Calculations with r2SCAN0 in VASP were made one candidate at a time to find which of 9 crystals of three elements had a minimum direct gap of 2.7 eV, with a tolerance of 0.2 eV. The atomic positions and cells had been relaxed with PBE+D3(BJ) before the present calculations were made.

For every candidate, the mean atomic mass had been known beforehand. The values are given below.

```
candidate  structure  mean atomic mass (u)
Bi2Te2Se         R3m                   150
Sc2Te2Se         R3m                    85
AlBN2          P-6m2                    16
Sb2Te2Se         R3m                   116
ZrPtSe4         P2/m                   100
BiSbTe3          R3m                   143
CdH2O2         P-3m1                    29
SiSeS           P3m1                    46
BiSbS3           R3m                    85
```

The selection was guided by earlier results for crystals of three elements, in which the minimum direct gap was mostly smaller where the mean atomic mass was higher. The first crystal calculated was AlBN2. Its minimum direct gap came out at 4.7 eV. The value lay above the target. The next candidate therefore had a higher mean atomic mass: Sc2Te2Se, with 85 u, which gave 2.8 eV. This crystal matched the target, and the search was complete after two runs.